### A crystal with the wanted bulk modulus, picked from crystals of space group Cm that contain tin

We want a crystal with a bulk modulus of 84.5 GPa, within 2.0 GPa, from a list of 9 crystals of space group Cm that contain tin. Method: LDA, program: CP2K, one candidate per run. From earlier calculations we already know the mean nearest-neighbour distance for every candidate. Here they are:

```
candidate   mean nearest-neighbour distance (Å)
Si6GeSn                                  2.3613
Si6GeSn5                                 2.4375
GeSn2TeSe3                               2.7659
Ni3Sn2Bi2                                2.5918
SiGe4Sn5                                 2.5072
Ge2SnS3                                  2.5284
Sn3Se4S2                                 2.6283
GeSn2Te3Se                               2.8153
Si4GeSn3                                 2.4635
```

For crystals of space group Cm that contain tin, past results show mean nearest-neighbour distance and bulk modulus mostly moving in opposite directions: a larger mean nearest-neighbour distance, a lower bulk modulus. That steers the search. Starting with Si4GeSn3: 65.9 GPa. Below target. Next is Si6GeSn, with a smaller mean nearest-neighbour distance (2.3613 Å). Result: 85.6 GPa. Si6GeSn does it, with 85.6 GPa. That is two runs in total.